**Screening of crystals of space group P3m1 by maximum zone-centre phonon frequency without LO shift**

To find a maximum zone-centre phonon frequency without LO shift of 286 cm⁻¹ within 30 cm⁻¹ among 14 crystals of space group P3m1, the candidates are calculated one by one with PET-OMAD-S in UPET 0.3.1.

The following table gives the known mean atomic mass of every candidate.

\begin{tabular}{lr}
\hline
candidate & mean atomic mass (u) \\
\hline
Ga2InSbN2 & 67 \\
GaIn4B3N8 & 42 \\
Cd3HgSe4 & 107 \\
Nb2Si4Ge3C3 & 46 \\
Al3SbP2 & 44 \\
TaNb5CN5 & 61 \\
Zn6Te3Se2S & 80 \\
YInN2 & 58 \\
Al2InBSb4 & 83 \\
WSi2GeO8 & 37 \\
Zn3BeSeS3 & 48 \\
Al2BP3 & 26 \\
AlInBN3 & 32 \\
Al2InBP4 & 38 \\
\hline
\end{tabular}

Among crystals of space group P3m1, a higher mean atomic mass mostly goes with a smaller value of maximum zone-centre phonon frequency without LO shift, according to earlier results. The search makes use of this.

The calculation for YInN2, taken first, yields 534 cm⁻¹. This result is too high, so the next candidate has a higher mean atomic mass: Zn6Te3Se2S, with 80 u. It gives 304 cm⁻¹. This is the crystal that was looked for, and the search ends.